# Finding the pressure that gives AlAgS2 (I-42d) a target density

We determine the pressure at which the density of AlAgS2 (I-42d) reaches 4.12 g/cm³ within 0.01 g/cm³, using OFR2 calculations in VASP. The accessible settings are limited to 0, 1, 2 and 3 GPa.

We start at 0 GPa and obtain 3.97 g/cm³. The value so far is too low. Since pressure raises the density, the next run uses 1 GPa and gives 4.02 g/cm³. From a straight line through the two latest results, the target lies near 3.0 GPa. We use 3 GPa, the closest setting, and obtain 4.12 g/cm³. The result agrees with the target of 4.12 g/cm³ within the tolerance, and the search is complete.